The aim is to find the pressure at which the maximum zone-centre phonon frequency without LO shift of LiCl (rock salt) comes to 250.99 cm⁻¹, within 6.00 cm⁻¹, using PBE calculations in Quantum ESPRESSO 7.5. The accessible settings are limited to 0, 2.5, 5 and 7.5 GPa, and no intermediate values can be run.

The search starts at 0 GPa, which gives 168.31 cm⁻¹.

Because the opening run used the extreme setting and fell short of the target, the remaining options all lie on one side of it. Next in line is 5 GPa, with a result of 251.50 cm⁻¹.

This is within the tolerance of the target, and the search ends.